One at a time, candidates from 12 crystals that contain molybdenum are calculated with PBE in Quantum ESPRESSO, until one shows a formation energy of -0.671 eV/atom within 0.030 eV/atom. The following values of mean nearest-neighbour distance come from earlier calculations on the candidates.

```
candidate,mean nearest-neighbour distance (Å)
TaV2MoSe6 (R3),2.5343
TiCr2Mo3N6 (P-31m),2.0966
V3Co4MoSi4 (P-43m),2.3559
Cr3FeCoMoB4 (Pm),2.0329
W3MoSi7Ge (I4mm),2.6089
Nb2WMo3 (P3m1),2.7671
Ru6WMo (P-6m2),2.6973
RuMo (WC type),2.7394
VMo2Si5Ge (I4mm),2.6000
Hf2Nb2MoC5 (R-3m),2.2508
HfMo2N3 (P-6m2),2.2127
WMoSiC (Pmm2),2.2904
```

Earlier results for crystals that contain molybdenum show that those with a larger mean nearest-neighbour distance mostly have a higher formation energy. This guides the choice of the next candidate.

For the first candidate, V3Co4MoSi4, the result is -0.462 eV/atom. That is too high, so a crystal with a smaller mean nearest-neighbour distance comes next: HfMo2N3, whose mean nearest-neighbour distance is 2.2127 Å. It gives -0.675 eV/atom. Since the value is within the tolerance, this crystal is the answer, and no further crystals need to be checked.